**Finding a suitable density of states near the Fermi level among crystals that contain tungsten**

This example shows how to search 12 crystals that contain tungsten for a density of states near the Fermi level of 0.361 states/eV per atom, to within 0.010 states/eV per atom, by calculating the density of states near the Fermi level of one candidate at a time with HSE06 in the unnamed plane-wave code.

From earlier calculations we already know the volume per atom of each candidate:

| candidate | structure | volume per atom (Å³) |
|---|---|---|
| W3N | P6_322 | 13.07 |
| Ti3Zn2W | P4/mmm | 15.76 |
| NbW2CN2 | Cm | 10.30 |
| TaWMo4 | Cmmm | 15.84 |
| Ta4W5 | P-3m1 | 16.66 |
| NbWMo2 | F-43m | 16.01 |
| HfTaWC3 | Imm2 | 11.11 |
| Nb4W5 | P-3m1 | 16.55 |
| Nb2W | I4/mmm | 17.02 |
| WB | I4_1/amd | 10.27 |
| CoW | CsCl type | 13.58 |
| W6Si2Ge | P-62m | 14.76 |

Among crystals that contain tungsten, a larger volume per atom has mostly gone with a higher density of states near the Fermi level in earlier results, and this helps us decide what to try next. The first candidate is TaWMo4. Its density of states near the Fermi level comes out as 0.379 states/eV per atom. Too high. Following the rule of thumb, we move to a smaller volume per atom and try W6Si2Ge (14.76 Å³), which gives 0.358 states/eV per atom. The result is near enough to 0.361 states/eV per atom, and this crystal is the one we wanted.